We run UPET with PET-OMat-S on MnAlFe2 (Heusler) and change the pressure until the mean nearest-neighbour distance lands on 2.419 Å, within 0.002 Å. The settings we can actually compute are 0, 3, 6 and 12 GPa, and that is the full list.

At 0 GPa, our first calculation gives 2.460 Å. Right now we are too high. Here the physics helps: pressure usually brings the atoms closer together. That points us to 3 GPa, which gives 2.451 Å. Fitting a straight line to the last two results, we land at roughly 13.7 GPa. The closest setting is 12 GPa, and there we get 2.419 Å. That is within the tolerance, so we stop here after three runs.